For TiVCo2Si2 (Pmn2_1), the biaxial strain in the (001) plane is varied until the strain normal to the plane comes to -0.6 % within 0.1 %. Runs use UPET 0.3.1 with PET-MAD-S 1.6. Each run must use one of the following settings: -1.5, -0.75, +0.75 and +1.5 %.

At -0.75 %, the first calculation gives 0.6 %.

With the value too high, the search moves toward +0.75 % because a crystal that is stretched in a plane usually gets thinner across it. That run gives -0.6 %.

The tolerance is met, which completes the search after two runs.